The question here is at which thickness of a film with (110) faces the surface energy of InAs (rock salt) reaches 0.589 J/m², within 0.002 J/m². It is answered with r2SCAN calculations in VASP. Calculations for this entry are available only at 4, 8, 12 and 16 Å.

Starting at 8 Å, the calculation gives 0.542 J/m². That falls short of the target, but one run alone does not reveal the direction to take. A second run at 16 Å yields 0.589 J/m². This meets the target of 0.589 J/m² within the tolerance, and the search is complete.